Among 12 crystals that contain sodium, one with a transverse speed of sound of 2.017 km/s within 0.050 km/s is sought. PBEsol calculations in GPAW 26.7.0, one candidate at a time. Each candidate's volume per atom is already known from earlier calculations:

```
candidate   structure  volume per atom (Å³)
NaLi7Se4        P-43m                18.886
Na3AgBr4        Pm-3m                24.849
CsRbNaYCl6      F-43m                29.685
Rb2NaInF6       Fm-3m                16.339
NaGa2AgSe4        I-4                25.539
Cs2NaAlCl6      Fm-3m                26.526
Na7LiSe4        P-43m                24.925
K2NaInF6        Fm-3m                15.760
Cs2NaInF6       Fm-3m                17.453
K3NaTe2O6         P-3                18.014
KNaI2            R-3m                37.517
NaLiS2           C2/m                18.287
```

In earlier results for crystals that contain sodium, volumes per atom and transverse speeds of sound mostly move in opposite directions: a larger volume per atom usually means a lower transverse speed of sound. This guides the choice.

For KNaI2, the first candidate, transverse speed of sound is 1.453 km/s. Below the target, so a smaller volume per atom is tried next. CsRbNaYCl6, at 29.685 Å³, gives 1.928 km/s. A straight line through the last two results puts the target at a volume per atom of about 28.218 Å³. Nearest among those left is Cs2NaAlCl6 (26.526 Å³), giving 2.052 km/s. This crystal is the one looked for, and the search ends here.